Our goal is a strain normal to the plane of -2.1 % for PtS2 (CdI2 type), within 0.2 %, and the setting we can change is the biaxial strain in the (0001) plane. We find it by running LDA calculations in GPAW. Before we look for an answer, keep in mind that calculations can only be run at a fixed set of settings, namely -1.6, -0.8, +0.8 and +1.6 %.

We begin at +0.8 %. This first run gives -1.1 %. Let us use what we know from physics. The current value is too high, and a crystal that is stretched in a plane usually gets thinner across it. That points us toward +1.6 %, and the calculation gives -2.1 %. That result lies within the tolerance, and we can stop here. The search took two runs.